A screen of crystals of space group I-42m for a target band gap

Our target is a band gap of 3.50 eV, within 0.10 eV, among 12 crystals of space group I-42m. Candidates are calculated one at a time with AM05 in VASP. We used structures that had previously been relaxed with r2SCAN. Below, the candidates are listed together with their known mean atomic mass.

```
candidate   mean atomic mass (u)
ZrHf2SnS8                  68.62
Cu2HgSnSe4                 95.28
SrTiAl2O6                  28.54
LaLuAl2O6                  46.38
LaLuTi2O6                  50.56
KNa2SbS4                   41.88
Cu2HgSnS4                  71.83
BaHfAl2O6                  46.58
SrCaTi2O6                  31.94
SrAl2SnO6                  35.63
In4GeSb2Se                106.80
SrHfAl2O6                  41.61
```

Earlier work on crystals of space group I-42m shows that their mean atomic mass and band gap mostly move in opposite directions: a higher mean atomic mass tends to mean a smaller band gap. This informs our choice. For LaLuAl2O6, the first candidate, we obtain 3.79 eV. To bring the result down, we pick a crystal with a higher mean atomic mass, namely LaLuTi2O6 (50.56 u), and obtain 0.00 eV. The value lies below the target, so we move to BaHfAl2O6, whose lower mean atomic mass of 46.58 u should help. It gives 3.44 eV. This meets the target of 3.50 eV within the tolerance, so the search ends with this crystal.